**Finding the pressure that gives MoSi2 (I4/mmm) a desired density**

We next determine the pressure that gives MoSi2 (I4/mmm) a density of 6.62 g/cm³, within 0.02 g/cm³, through a series of PBEsol calculations in VASP. Runs are available at 0, 5, 10 and 15 GPa and at no other settings.

At 0 GPa, the starting point, the result is 6.34 g/cm³.

The value so far is too low. Since pressure raises the density, the next run moved to 5 GPa, which gave 6.48 g/cm³.

The linear estimate based on the last two runs is about 10.0 GPa. Running at 10 GPa, the nearest setting on offer, gives 6.61 g/cm³.

This is close enough to 6.62 g/cm³ to satisfy the tolerance, and the search stops at this point.